Adjusting share of S replaced by Se to set the lattice parameter c of Zn7HgS8 (Pm)

The aim is to find the share of S replaced by Se at which the lattice parameter c of Zn7HgS8 (Pm) equals 13.2057 Å to within 0.0200 Å. Calculations were performed with Stillinger-Weber in LAMMPS. The computed settings are restricted to 0, 12.5, 50, 87.5 and 100 %.

At 0 %, the first calculation yields 12.5786 Å. An end setting was used first and its value is too low. Only one side is left to search, and 12.5 % comes next, with 12.7082 Å. From a straight line through the previous two runs, the target is expected at about 60 %. The next run was therefore made at 50 % and gives 12.9408 Å.

The last two results, connected by a straight line, meet the target at about 93 %. At 87.5 %, the closest available setting, the result is 13.1629 Å. A linear estimate based on the last two runs gives about 95 %. Of the available settings, 100 % is closest. It yields 13.2063 Å. This value lies within the tolerance of the target, and the search stops here.